The question addressed is which of 11 crystals that contain zinc has an effective electron mass of 0.16 mₑ, within 0.02 mₑ. The effective electron mass is calculated one candidate at a time with r2SCAN in VASP.

Earlier calculations provide the minimum direct gap of every candidate, as shown below.

\begin{tabular}{lr}
\hline
candidate & minimum direct gap (eV) \\
\hline
ZnInSbTe (R3m) & 0.62 \\
MgZnSi2As4 (I-4) & 1.49 \\
Zn4CdSe2S3 (R3m) & 1.78 \\
Zn5PbTe6 (P3m1) & 1.41 \\
BaZnF4 (Cmc2\_1) & 5.39 \\
ZnAg2GeS4 (I-42m) & 1.00 \\
Zn2PHS5 (P-1) & 2.68 \\
Mg2Zn2CdO5 (R3m) & 1.04 \\
Mg4ZnHgO6 (P-3m1) & 1.49 \\
ZnInAgTe3 (Cm) & 0.53 \\
Zn5Te4Se (Imm2) & 1.58 \\
\hline
\end{tabular}

The selection is guided by a trend seen in earlier results for crystals that contain zinc: where the minimum direct gap is larger, the effective electron mass is mostly larger as well.

A first calculation was made for Mg2Zn2CdO5, giving 0.27 mₑ. That is too high, so the next candidate should have a smaller minimum direct gap: ZnInSbTe, with a minimum direct gap of 0.62 eV. It gives 0.06 mₑ. Drawing a straight line through the last two results gives a minimum direct gap of about 0.82 eV for the target. Among those left, ZnAg2GeS4 (1.00 eV) is nearest, and it yielded 0.18 mₑ. The result matches the target, 0.16 mₑ, and this crystal is accepted. The search is completed after three runs.